The question is at which pressure the change in volume per atom of Y2GaInO6 (R3) reaches -8.246 %, within 0.300 %. I answered it with PBEsol calculations in VASP. Keep in mind that runs are only possible at 4, 8, 12 and 16 GPa, so the answer has to be one of those settings.

The first run, at 8 GPa, gives -4.532 %. The value is above the target, but a single run doesn't show the direction. A second run at 4 GPa gives -2.382 %. Going by a straight line through the previous two points, the target should be near 14.9 GPa. At 16 GPa, the nearest setting on offer, the result is -8.320 %. Good enough, as it's inside the tolerance, and the search ends there.